For RuGe (P2_13) we search for the pressure that gives a lattice parameter a of 4.8383 Å within 0.0030 Å. Each run is a CHGNet 0.3.0 calculation in the chgnet package. Runs are possible only at 0, 1.5, 3 and 6 GPa.

Starting point: 0 GPa, which gives 4.8724 Å. Our last value was too high, and since pressure usually shortens the lattice parameters, we know where to look next. The run at 1.5 GPa gives 4.8597 Å. Fitting a straight line to the last two runs gives an estimate of about 4.0 GPa. We take 3 GPa, as close as we can get, and obtain 4.8402 Å. That meets the target of 4.8383 Å within the tolerance, so no further runs are needed.